Finding the biaxial strain in the (11-20) plane at which the band gap of HfZn2SnO6 (R3) is 5.37 eV, within 0.01 eV, took several PBE0@PBE calculations in GPAW 26.7.0, which I describe below. Before these calculations, the structures were relaxed with PBEsol. The settings open to us are -0.8, 0, +0.8 and +1.6 %, and no other values can be run.

The first run, at +1.6 %, gave 5.14 eV. With the first run at the very end of the range and its value too low, there was just one direction left to go. 0 % came next and gave 5.31 eV. On a straight line through the previous two points the target falls at about -0.56 %. Taking the nearest setting, -0.8 %, gave 5.37 eV. Since this lies within the tolerance, the search was complete after three runs.